At which biaxial strain in the (001) plane does the maximum zone-centre phonon frequency without LO shift of LiZnP (half-Heusler) reach 368.9 cm⁻¹, within 1.0 cm⁻¹? This section answers the question with PBE calculations in Quantum ESPRESSO 7.5. Calculations are available only at -2, -1, 0, +1 and +2 %.

Beginning at 0 %, the calculation returns 357.0 cm⁻¹. The result lies below the target. To find out which way to move, a second run is made at +1 %, giving 355.1 cm⁻¹. Since the step took the result further from the target, the next run goes the opposite way, to -1 %. The result is 369.2 cm⁻¹. This meets the target 368.9 cm⁻¹ within the tolerance, and no further run is needed. The runs, interpolated, suggest that exactly 368.9 cm⁻¹ corresponds to about -0.98 %.

Every run mentioned above appears in the following table, ordered as the runs were carried out.

```
strain (%)  max. phonon at Γ, no LO shift (cm⁻¹)
0                                          357.0
1                                          355.1
-1                                         369.2
```